Determination of the biaxial strain in the (001) plane that gives NbGa3 (I4/mmm) a prescribed mean nearest-neighbour distance

For NbGa3 (I4/mmm), the biaxial strain in the (001) plane is sought at which the mean nearest-neighbour distance equals 2.72 Å, within 0.01 Å. Calculations with r2SCAN, carried out in the unnamed code, provide the answer. The available settings are restricted to -1.5, -0.75, 0, +0.75 and +1.5 %, and no intermediate values can be computed.

The search begins at 0 %, where the value obtained is 2.68 Å.

At this stage the result is too low. It is known that stretching a crystal usually moves its atoms apart, and the search therefore moves to +1.5 %, where the value is 2.72 Å. The result is thus close enough to the target, and the search is complete after two runs.